Finding the biaxial strain in the (001) plane that gives SiGeN2O (Cm) a target volume per atom

The task is to find the biaxial strain in the (001) plane that gives SiGeN2O (Cm) a volume per atom of 13.031 Å³, to within 0.010 Å³. The runs use PBE in the unnamed code. Calculations are available only at the following settings: -1.5, -1, -0.5 and 0 %.

We start at 0 % and obtain 13.217 Å³. So far the result is too high. It is known that stretching a crystal usually gives it more volume. The search therefore continues with -0.5 % and obtains 13.123 Å³. The last two runs, joined by a straight line, point to about -0.99 %. The run at -1 %, the nearest setting, gives 13.027 Å³. The target is reached at -1 %, with 13.027 Å³, after three runs.